Setting the band gap of MgGeO3 (Cmcm) by biaxial strain in the (100) plane

Which biaxial strain in the (100) plane gives MgGeO3 (Cmcm) a band gap of 3.55 eV? A deviation of up to 0.01 eV is accepted. The band gap is calculated with r2SCAN in the unnamed plane-wave code. The choice of setting is limited to -1, -0.5, 0, +0.5 and +1 %.

The first setting tried is 0 %. It yields 3.68 eV. The value is too high. One run cannot tell the direction. We try -0.5 % next and get 3.73 eV.

A straight line through the last two results points to +1.30 %. The nearest setting we can use is +1 %. It gives 3.55 eV. With 3.55 eV, the run at +1 % meets the target of 3.55 eV. In total, three runs were needed.